The aim is to find which of 12 crystals of space group P-6 has a maximum zone-centre phonon frequency without LO shift of 401.7 cm⁻¹, within 20.0 cm⁻¹. The maximum zone-centre phonon frequency without LO shift is calculated with MACE-MPA-0 in MACE, one candidate at a time.

For each candidate, the volume per atom has already been calculated. These values are given in the table that follows.

| candidate | volume per atom (Å³) |
|---|---|
| Co3Mo3SiGe2 | 13.0 |
| TaRuN2 | 10.8 |
| Hf3Si3N8 | 13.4 |
| TaNb5C6 | 12.4 |
| Mn3Cu3SbP2 | 14.2 |
| Sr2Hg2TeC | 27.0 |
| Co4AgRh | 12.9 |
| ScRh6AsP3 | 14.6 |
| Ta2MoN3 | 11.0 |
| Ta3Ru3SiGe2 | 15.4 |
| TaCrN2 | 10.0 |
| TaRuC2 | 11.3 |

The choice is guided by earlier results for crystals of space group P-6, in which a larger volume per atom was mostly accompanied by a lower maximum zone-centre phonon frequency without LO shift.

The calculation for TaRuC2, the first candidate, gives 518.5 cm⁻¹.

The result lies above the target, so the search turns to ScRh6AsP3, whose volume per atom of 14.6 Å³ is larger. Its calculated value is 396.1 cm⁻¹.

Since this result is within the tolerance of the target value, the search among the candidates is complete.